Which of 10 crystals that contain selenium has a minimum direct gap of 1.501 eV, within 0.100 eV? The minimum direct gap is calculated with HLE17 in VASP for one candidate at a time. Before these calculations, all structures were relaxed with r2SCAN. Each candidate's mean atomic mass is known in advance and appears in the following table.

```
candidate   structure  mean atomic mass (u)
Mg2GaAgSe4      I-42m                 67.76
CdAg2SnSe4      I-42m                 95.34
Ca2MgSe3        P-3m1                 56.90
InTlSe2           R3m                119.29
SiSe2          C222_1                 62.01
GaInSe2           R3m                 85.62
Ag3PSe4        Pmn2_1                 83.81
Sr2CaSe3        P-3m1                 75.37
CdAg2GeSe4      I-42m                 89.58
GeSe2          P3_121                 76.86
```

Within crystals that contain selenium, earlier results link a higher mean atomic mass to a smaller value of minimum direct gap in most cases. The candidates are chosen accordingly.

First, InTlSe2 is calculated, giving a minimum direct gap of 1.041 eV.

To raise the value, the next candidate is CdAg2SnSe4, with a lower mean atomic mass of 95.34 u. Its result is 0.548 eV.

The calculation for CdAg2SnSe4 did not bring the result closer to the target, which shows that factors other than the mean atomic mass play a part. The search goes on. Because the result is too low, GeSe2 is calculated next. Its mean atomic mass of 76.86 u is lower, and it yields 1.450 eV.

The crystal therefore meets the requirement, and no further candidate is examined.